r2SCAN calculations with VASP locate the biaxial strain in the (001) plane giving Si2Ge3SnN8 (Pm) a density of 4.80 g/cm³ (tolerance 0.01 g/cm³). Calculations are available only at 0, +1.2, +2.4 and +3.6 %.

The first run, at +3.6 %, gives 4.69 g/cm³. The current value is too low, and stretching a crystal usually lowers its density. The search therefore moves to +1.2 %, with 4.80 g/cm³. The result lies within tolerance, so the search stops after two runs.